Target: a mean nearest-neighbour distance of 2.9867 Å for SrS (rock salt), within 0.0010 Å. Calculations with PET-OMAD-S in UPET search over strain along [111] under uniaxial stress. Only the settings 0, +1.2, +2.4 and +3.6 % are available for runs.

Run one: +1.2 %, with 2.9898 Å. So far the result is too high, and stretching a crystal usually moves its atoms apart. The search therefore moves to 0 %: 2.9849 Å. Between the neighbouring settings 0 % and +1.2 % the result passes 2.9867 Å, yet neither result is within tolerance. Closest: 0 %, with 2.9849 Å. Interpolating linearly gives about +0.4 %.